At which pressure does the mean nearest-neighbour distance of CaClF (P4/nmm) reach 2.50 Å, within 0.01 Å? I answer this question with r2SCAN+rVV10 calculations in VASP. For this question, I am limited to 0, 2.5, 5 and 10 GPa.

A run at 0 GPa comes first, and it yields 2.54 Å.

My result is too high at this point. Since pressure usually brings the atoms closer together, the next setting should be 5 GPa. It gives 2.50 Å. With this I have reached 2.50 Å within the tolerance, after two runs in all.